The biaxial strain in the (0001) plane at which Mg2ZnO3 (P-3m1) attains a given band gap

A search was made for the biaxial strain in the (0001) plane at which the band gap of Mg2ZnO3 (P-3m1) equals 3.33 eV to within 0.01 eV, using PBE as implemented in Quantum ESPRESSO 7.5. All calculations start from geometries that had been relaxed with PBEsol. Calculations are available only at -2.4, -1.6, -0.8 and 0 %, so the search is confined to these settings.

Starting at 0 %, the calculation gives 3.17 eV. With the first run placed at one end of the range of settings and its result too low, the remaining candidates all lay on one side, and the following run, at −1.6 %, gave 3.28 eV.

A linear estimate based on the two most recent runs places the target near −2.33 %, so the next calculation is made at −2.4 %, the closest available setting. It yields 3.33 eV. That result falls within the tolerance, which brought the search to an end.